Objective: the pressure at which CoRuSi4 (R-3m) has a mean nearest-neighbour distance of 2.3033 Å, to within 0.0030 Å. Method: PBEsol as implemented in VASP. Calculations are available only at the following settings: 0, 5, 10 and 20 GPa.

The search starts at 10 GPa, giving 2.2659 Å. The result so far is too low. Given that pressure usually brings the atoms closer together, 0 GPa is chosen next and yields 2.3024 Å. The target of 2.3033 Å is thus reached within tolerance after two runs.